## Setting biaxial strain in the (001) plane to reach a chosen band gap in ZrO2 (P4_2/nmc)

This brief records a search for the biaxial strain in the (001) plane that brings the band gap of ZrO2 (P4_2/nmc) to 5.8 eV, to within 0.1 eV, using HSE06@PBE as implemented in GPAW. Prior to these calculations, all structures were relaxed using PBE. The runs were restricted to 0, +1.2, +2.4 and +3.6 %, and no other settings can be evaluated.

The first run, at 0 %, gives 6.1 eV.

An extreme setting was used for the first run, and the resulting value exceeded the target. The remaining settings all lie on one side of it. Of these, +1.2 % came next and gave 5.8 eV. With this result inside the tolerance, the search stops.